Which of 15 films with (11-20) faces has an electron affinity of 1.6 eV, within 0.1 eV? To answer this, the electron affinity is calculated for one candidate at a time with PBE in VASP 6.6.1. The calculations start from structures previously relaxed with PBEsol. Each candidate's band gap, from earlier calculations, appears in the table below.

| candidate | crystal structure | film | band gap (eV) |
|---|---|---|---|
| Hg2TeS(11-20) | R3m | 4.4 Å | 1.29 |
| BaTaSbO6(11-20) | P312 | 8.1 Å | 2.43 |
| Al2Ga3P4N(11-20) | R3m | 5.6 Å | 0.57 |
| LaYO3(11-20) | P3m1 | 3.8 Å | 2.87 |
| Li4PCl(11-20) | R-3m | 10.5 Å | 1.28 |
| Cs2NaBr3(11-20) | P-3m1 | 9.5 Å | 3.88 |
| LiGaO2(11-20) | R-3m | 8.7 Å | 2.63 |
| MgO2(11-20) | R-3m | 6.3 Å | 2.40 |
| BaHfN2(11-20) | R3m | 7.3 Å | 0.55 |
| LiNbO2(11-20) | P6_3/mmc | 7.2 Å | 0.35 |
| Sr2PH(11-20) | P3m1 | 8.8 Å | 1.36 |
| Mg3P2(11-20) | P-3m1 | 6.2 Å | 0.69 |
| Na2HCl(11-20) | R-3m | 3.7 Å | 3.47 |
| WO3(11-20) | P6/mmm | 8.6 Å | 0.69 |
| Pb5TeSeS3(11-20) | R3m | 8.6 Å | 1.18 |

For films with (11-20) faces, earlier results indicate that the electron affinity is mostly smaller where the band gap is larger. This trend guides the choice.

The first candidate is LiNbO2(11-20), with a calculated electron affinity of 2.7 eV. A larger band gap is needed after this high result, and Li4PCl(11-20), at 1.28 eV, is calculated next, giving 2.8 eV. For Li4PCl(11-20), the result departs from the target instead of approaching it, so the band gap alone does not decide the outcome. The search goes on. Since the result exceeds the target, the next candidate is MgO2(11-20), with a larger band gap of 2.40 eV. Its result is 2.3 eV. Too high a result leads to LaYO3(11-20), a candidate with a larger band gap (2.87 eV). The calculation gives 1.5 eV. The result matches the target of 1.6 eV within the tolerance, so this is the crystal that was looked for.